**Finding the strain along [100] under uniaxial stress at which K2TaNbO6 (P4mm) reaches a wanted band gap**

Using GPAW 26.7.0 with HSE06@PBE, we search for the strain along [100] under uniaxial stress at which the band gap of K2TaNbO6 (P4mm) equals 3.434 eV, allowing 0.004 eV. We used structures previously relaxed at the PBE level. Runs can be performed at -1.5, -0.75, 0, +0.75 and +1.5 %, but not at any intermediate setting.

Starting at 0 %, we obtain 3.471 eV. Too high so far. To see which way to move, we add a run at +0.75 %, giving 3.451 eV. A linear estimate from the last two results points to about +1.39 %, so we run at +1.5 % and obtain 3.431 eV. This meets the target: at +1.5 %, the result is 3.431 eV, after three runs.